Finding the right pressure for the entropy at 298 K of NaBr (rock salt)

You wanted to know what pressure brings the entropy at 298 K of NaBr (rock salt) to 38.0 J/(K·mol of atoms), give or take 0.3 J/(K·mol of atoms). I ran PET-OMAD-S calculations in UPET to find out. Bear in mind that the only settings available for runs are 0, 2, 4 and 6 GPa.

At 0 GPa, the starting point, the result was 43.4 J/(K·mol of atoms). The first run used a setting at one end of the range, and its result was too high. That leaves only the settings on one side, so I tried 2 GPa next, which gave 40.3 J/(K·mol of atoms).

Going by a straight line through the two most recent runs, the target should lie near 3.5 GPa. I used the nearest available setting, 4 GPa, which gave 38.2 J/(K·mol of atoms). This meets the target of 38.0 J/(K·mol of atoms). The answer is therefore 4 GPa, with 38.2 J/(K·mol of atoms), found in three runs.